# Finding the biaxial strain in the (0001) plane that gives ZnS (P6_3mc) a target volume per atom

At which biaxial strain in the (0001) plane does the volume per atom of ZnS (P6_3mc) reach 19.17 Å³, within 0.04 Å³? This is answered here by calculations with PBEsol in SIESTA. For reference, the available settings are -1.6, -0.8, 0, +0.8 and +1.6 %, and no others.

We begin at 0 %, which gives 19.60 Å³.

It is known that stretching a crystal usually gives it more volume. With the current value too high, the next setting to try is -0.8 %, which yields 19.40 Å³.

A linear estimate from the last two runs puts the target near -1.72 %. The closest setting that can be used is -1.6 %, and it gives 19.19 Å³.

That is close enough to the target of 19.17 Å³, and the search stops here.